The goal is a minimum optical phonon frequency of 204.0 cm⁻¹, within 3.0 cm⁻¹, found among 11 crystals of space group R3m. The minimum optical phonon frequency of each candidate is calculated in turn with PBE in the unnamed plane-wave code.

For reference, the table below gives the mean nearest-neighbour distance of the candidates, taken from earlier calculations.

```
candidate    mean nearest-neighbour distance (Å)
Mg4TeSe3                                  2.6181
AlIn4Sb3As2                               2.7080
AlIn4Sb3N2                                2.4190
AlIn4Sb3P2                                2.6524
VBC2                                      1.7414
In2CO                                     2.2059
ZnGaTlO4                                  2.0235
ZnS                                       2.3568
ZrHfAl4C5                                 2.0925
ZrSi4C5                                   1.9293
SnPbSeS                                   2.9531
```

The choice is guided by earlier results for crystals of space group R3m. There, crystals with a larger mean nearest-neighbour distance mostly had a lower minimum optical phonon frequency. For ZnGaTlO4, the first candidate, the calculation gives 71.4 cm⁻¹. Since the result is too low, we turn to VBC2, which has a smaller mean nearest-neighbour distance (1.7414 Å). It gives 203.0 cm⁻¹. Found it after two runs. The search ends.